Adjusting the strain along [0001] under uniaxial stress to set the mean nearest-neighbour distance of ZnHgSe2 (P3m1)

For ZnHgSe2 (P3m1), we searched for the strain along [0001] under uniaxial stress yielding a mean nearest-neighbour distance of 2.510 Å within 0.001 Å, with each run calculated at the Stillinger-Weber level in LAMMPS 22 Jul 2025. Runs can be carried out only at -2, -1, 0, +1 and +2 %, with no intermediate settings.

Starting at +1 %, we obtain 2.504 Å.

It is known that stretching a crystal usually moves its atoms apart. As the value reached so far is too low, the search moves to the side this points to, where +2 % gives 2.511 Å. Since this is within the tolerance, the search is complete after two runs.